**A target c-axis phonon-limited resistivity at 300 K: choosing among crystals of space group P4mm**

Here the search runs over crystals, not settings: 10 crystals of space group P4mm, each calculated in turn with PBEsol in the unnamed plane-wave code, until one has a c-axis phonon-limited resistivity at 300 K of 93.47 μΩ cm within 1.00 μΩ cm.

Each candidate's Drude plasma energy is known from earlier calculations and is shown below.

```
candidate  Drude plasma energy (eV)
TaAl3Ru2                       2.87
CoCu2Mo                        4.99
HfTaV2Ge2                      3.60
TiAlWMo                        3.19
Al3NiPtRu                      5.22
Ta2CuRu                        3.92
TaAlCoPt                       4.50
ZrTaV2Ge2                      3.63
TiTaV2Ge2                      3.70
Nb2W2CN                        5.04
```

For crystals of space group P4mm, earlier results suggest that the c-axis phonon-limited resistivity at 300 K is mostly lower when the Drude plasma energy is higher. We let this guide the search. We start with ZrTaV2Ge2. Its c-axis phonon-limited resistivity at 300 K comes out as 44.77 μΩ cm. The result is below the target, so we move to a lower Drude plasma energy. The crystal TaAl3Ru2, at 2.87 eV, gives 93.53 μΩ cm. This crystal meets the target within the tolerance, and the search ends after two runs.